Among 11 crystals that contain oxygen, we look for one with a band gap of 5.5 eV, within 0.1 eV, calculating each candidate separately with LDA in ABINIT. The crystal structures had been relaxed with PBEsol before these calculations.

The table below lists the mean atomic mass of each candidate, which is already known.

| candidate | structure | mean atomic mass (u) |
|---|---|---|
| TiO2 | I4_1/amd | 27 |
| Rb3TaNb2O9 | Cm | 51 |
| GaCuO2 | R-3m | 41 |
| Sr2HfTiO6 | Fm-3m | 50 |
| SiGeO4 | Cmmm | 27 |
| Li4Ti2SiGeO10 | P-4m2 | 21 |
| GeO2 | P6_222 | 35 |
| NaLi2Rh3O6 | C2/m | 37 |
| SiO2 | P6_422 | 20 |
| BaTiO3 | cubic perovskite | 47 |
| HfSnO2 | P321 | 82 |

Within crystals that contain oxygen, those with a higher mean atomic mass have mostly shown a smaller band gap in earlier results, and this guides the search.

We start with BaTiO3, which gives 1.7 eV.

The value falls short of the target, so the next choice is SiO2, whose mean atomic mass is lower at 20 u. Its result is 5.4 eV.

At 5.4 eV, SiO2 is close enough to 5.5 eV, so the search ends here after two runs.